Selecting among crystals that contain yttrium by mean nearest-neighbour distance

This part of the data set looks for a crystal among 13 crystals that contain yttrium whose mean nearest-neighbour distance is 2.89 Å, to within 0.03 Å. Candidates are calculated one after the other with PBE+D3(BJ) in GPAW. Each candidate's mean atomic mass was already known, and these values are collected below.

<table>
<tr><th>candidate</th><th>mean atomic mass (u)</th></tr>
<tr><td>YAlO3 (P3m1)</td><td>33</td></tr>
<tr><td>LaYC2I2 (Cm)</td><td>84</td></tr>
<tr><td>YScCl2 (P2/m)</td><td>51</td></tr>
<tr><td>YCuTe2 (P-4m2)</td><td>102</td></tr>
<tr><td>YTaBr3Cl5 (P1)</td><td>69</td></tr>
<tr><td>YVSe4 (P-6m2)</td><td>76</td></tr>
<tr><td>YTaBr8 (P2)</td><td>91</td></tr>
<tr><td>YTaBr7F (P1)</td><td>85</td></tr>
<tr><td>YScCl6 (R3)</td><td>43</td></tr>
<tr><td>Y5AsTe3Se3 (P3m1)</td><td>95</td></tr>
<tr><td>YGaSe3 (P3m1)</td><td>79</td></tr>
<tr><td>YBiSe2S (R3m)</td><td>98</td></tr>
<tr><td>Y2C2IBr (Cm)</td><td>68</td></tr>
</table>

For crystals that contain yttrium, earlier results show that the mean atomic mass and the mean nearest-neighbour distance mostly rise together, with a higher mean atomic mass usually meaning a larger mean nearest-neighbour distance. This pattern guided which candidates were tried.

1. For YGaSe3, the first crystal tried, the result is 2.56 Å.
2. Since the value lies below the target, the search moves to a higher mean atomic mass and takes YCuTe2 (102 u), which yields 2.88 Å.

With this the search ended, since this crystal meets the target of 2.89 Å, after two runs in total.